The task is to find a crystal with an electron affinity of 3.978 eV, within 0.080 eV, among 10 films with (010) faces. Calculations run one by one with PBEsol in GPAW. For each candidate, the band gap is already known from earlier calculations. The values are:

```
candidate        crystal structure              film  band gap (eV)
MgGeAs2(010)                Pna2_1            12.6 Å          1.047
SiGe3(010)                    Imm2  19.6 Å, H-capped          0.156
GaIn2Sb3(010)                 Imm2            20.3 Å          0.218
AlGa5P6(010)                    Cm            11.5 Å          1.048
Li2Ga2Se3S(010)                 Cm             3.9 Å          2.759
CsSO2F(010)                   Pnma            12.6 Å          4.227
MgSnO2(010)                 P2_1/m             7.0 Å          1.726
GaInAs2(010)                    Cm             4.1 Å          1.524
NaHO(010)                   P2_1/m             5.1 Å          2.525
YTlBr4(010)                   Cmmm             5.2 Å          3.229
```

The search relies on earlier results for films with (010) faces. In these, the electron affinity is mostly smaller where the band gap is larger.

First: NaHO(010). Result: 1.703 eV.

The result is below the target. SiGe3(010) has a smaller band gap (0.156 eV) and is tried next. It gives 4.033 eV.

This is the crystal that was looked for. The search ends here.